### Searching crystals that contain tungsten for a chosen density

Out of 15 crystals that contain tungsten, one with a density of 7.543 g/cm³ is sought, within 0.300 g/cm³. Each candidate is calculated in turn with PBEsol in Quantum ESPRESSO 7.5.

For each candidate, the mean atomic mass is already available:

<table>
<tr><th>candidate</th><th>structure</th><th>mean atomic mass (u)</th></tr>
<tr><td>CaWO4</td><td>I4_1/a</td><td>48.0</td></tr>
<tr><td>WMoO5</td><td>Cmmm</td><td>51.4</td></tr>
<tr><td>TiWO4</td><td>I-4m2</td><td>49.3</td></tr>
<tr><td>Nb2W</td><td>I4/mmm</td><td>123.2</td></tr>
<tr><td>AlW2N3</td><td>Immm</td><td>72.8</td></tr>
<tr><td>TiAlWC</td><td>P6_3mc</td><td>67.7</td></tr>
<tr><td>WMo6</td><td>R-3</td><td>108.5</td></tr>
<tr><td>W2MoN3</td><td>Imm2</td><td>84.3</td></tr>
<tr><td>TiNbW2O8</td><td>P2/m</td><td>53.0</td></tr>
<tr><td>TiPtRuW</td><td>P4mm</td><td>132.0</td></tr>
<tr><td>CrWN2</td><td>P6_3/mmc</td><td>66.0</td></tr>
<tr><td>WMo2Si6</td><td>C222</td><td>60.5</td></tr>
<tr><td>NbV3W2C3</td><td>R3</td><td>72.2</td></tr>
<tr><td>HfWSi</td><td>Ima2</td><td>130.1</td></tr>
<tr><td>TiAlWSn3</td><td>Cc</td><td>102.5</td></tr>
</table>

In crystals that contain tungsten, as earlier results show, the density mostly rises with the mean atomic mass: a higher mean atomic mass goes with a higher density. This guides the search. For a start, Nb2W is taken. Its density is 12.202 g/cm³. The value lies above the target, so the next candidate needs a lower mean atomic mass. AlW2N3, with 72.8 u, gives 12.832 g/cm³. The rule of thumb fails for AlW2N3, whose result moved away from the target. The mean atomic mass is only part of the picture. The search goes on. Since the value is too high, TiWO4 is chosen next for its lower mean atomic mass, 49.3 u. It gives 7.570 g/cm³. This is the crystal the search was aiming for.